Germanium-doped crystals screened for a prescribed substitution energy

The aim is to identify which of 12 germanium-doped crystals has a substitution energy of 5.810 eV within 0.200 eV. Candidates are calculated one after another with PBEsol in the unnamed code. Earlier calculations provide the change in volume per atom for each candidate. These values are collected below.

| candidate | crystal structure | defect | change in volume (%) |
|---|---|---|---|
| PdPtSi2 | P2_1/m | Ge-doped, −3% biaxial strain in the (010) plane, cell of 32 atoms | 0.4 |
| CoNi3Si4 | Pm | Ge-doped, cell of 32 atoms | 0.7 |
| CdCu2SiS4 | Pmn2_1 | Ge-doped, cell of 32 atoms | 0.9 |
| AlGaO3 | R32 | Ge-doped, cell of 40 atoms | 2.1 |
| Cu4SnP10 | R3m | Ge-doped, cell of 30 atoms | -0.3 |
| TiAlCu2 | Heusler | Ge-doped, cell of 32 atoms | 0.0 |
| LaFeBi2O6 | R3 | Ge-doped, cell of 30 atoms | -3.6 |
| ZrTiSi2 | Pmn2_1 | Ge-doped, cell of 32 atoms | 0.4 |
| CaLi2SiO4 | I-42m | Ge-doped, cell of 32 atoms | 1.5 |
| Sr3SiO | Pnma | Ge-doped, cell of 40 atoms | 0.1 |
| AlPt | P2_13 | Ge-doped, cell of 32 atoms | 0.3 |
| Y3AlN4 | R-3m | Ge-doped, cell of 32 atoms | 4.5 |

Earlier results for germanium-doped crystals show that those with a larger change in volume per atom mostly have a higher substitution energy. This is used to guide the choice of candidates.

The first candidate is Ge-doped LaFeBi2O6, for which a substitution energy of 0.178 eV is obtained. The last result falls short of the target. A candidate with a larger change in volume per atom is therefore calculated: Ge-doped CdCu2SiS4 (0.9 %), which yields 0.906 eV. A larger change in volume per atom is sought in the next candidate because the last result lies below the target. This leads to Ge-doped Y3AlN4, with 4.5 %, which gives 6.191 eV. A smaller change in volume per atom is sought in the next candidate because the last result lies above the target. This leads to Ge-doped AlGaO3, with 2.1 %, which gives 5.741 eV. The search ends here, since this crystal reaches the target of 5.810 eV within the tolerance after four runs.